## Tuning the band gap of SiS2 (P4_2/nmc) by number of layers

The aim was to find the number of layers that brings the band gap of SiS2 (P4_2/nmc) to 1.40 eV, within 0.01 eV. I calculated it with LDA (VWN) in FLEUR MaX-R8.1. For the structures I relied on a prior relaxation with r2SCAN+D3(BJ). The answer has to come from runs at 1, 2, 3 and 4 layers, as I cannot run at any other setting.

The first run, at 3 layers, gives 1.42 eV.

Since the result is too high and one run cannot show the direction, I ran a second calculation at 4 layers. The result is 1.40 eV.

The result meets the target of 1.40 eV within the tolerance, so the search ends after two runs.